The task is to find the pressure at which the density of ScVSi2 (Pmma) reaches 4.36 g/cm³, within 0.02 g/cm³. Calculations with MACE-MPA-0 in MACE 0.3.16 answer this. Calculations are available only at 0, 2.5, 5 and 7.5 GPa.

The starting point is 7.5 GPa. There the value is 4.54 g/cm³. A result that is too high calls for a change of setting. The change is chosen because pressure raises the density. 2.5 GPa is taken next. It yields 4.35 g/cm³. The result matches the target of 4.36 g/cm³ within the tolerance. No further run is needed.